# Finding the thickness of a film with (110) faces at which LaZn2 (Imma) reaches the wanted density of states near the Fermi level

For LaZn2 (Imma), the aim is to find the thickness of a film with (110) faces at which the density of states near the Fermi level becomes 1.202 states/eV per atom, within 0.020 states/eV per atom. This was done with PBEsol, using SIESTA. I should say that runs are possible at 3.9, 5.9, 7.9 and 9.8 Å and at nothing in between.

The first setting tried was 9.8 Å, and it gave 0.749 states/eV per atom. Next comes 7.9 Å, with a result of 0.754 states/eV per atom. The reason for this choice is that the first run, at an end of the available settings, gave a value that was too low, which leaves only one side open. That step went the right way but not far enough, so the next run was at 3.9 Å, further on. It gave 1.189 states/eV per atom. This result is close enough to 1.202 states/eV per atom, so no further runs are needed. The search took three runs in total.

I have collected all of these runs in the table below, kept in the order in which they were made.

| thickness (Å) | DOS within 0.2 eV of the Fermi level (states/eV per atom) |
|---|---|
| 9.8 | 0.749 |
| 7.9 | 0.754 |
| 3.9 | 1.189 |